Finding the strain along [010] under uniaxial stress at which the band gap of Ge3Sn2Te3S2 (Cm) is 1.105 eV, within 0.010 eV, took several PBE0@PBE calculations in GPAW, which I describe below. Before these calculations, the structures were relaxed with r2SCAN. Runs are possible only at -2.4, -1.6, -0.8 and 0 %, so that is the set of settings to choose from.

My starting point was −0.8 %, and the result there was 1.280 eV.

This was above the target, but with only one run I could not tell which direction to take, so I tried −2.4 % next and got 1.102 eV.

Since this lies within the tolerance, the search was complete after two runs.